We seek the biaxial strain in the (0001) plane that brings the volume per atom of MgPbSeS (P-6m2) to 22.9 Å³, within 0.1 Å³, using PET-MAD-S 1.6+D3(BJ) calculations in UPET 0.3.1. Restriction: the setting is limited to -0.8, 0, +0.8 and +1.6 %.

First run, at 0 %: 23.2 Å³. The value is too high. Given that stretching a crystal usually gives it more volume, the appropriate next setting is -0.8 %. The run with -0.8 % gives 22.9 Å³. This is close enough to the target, and the search ends here after two runs.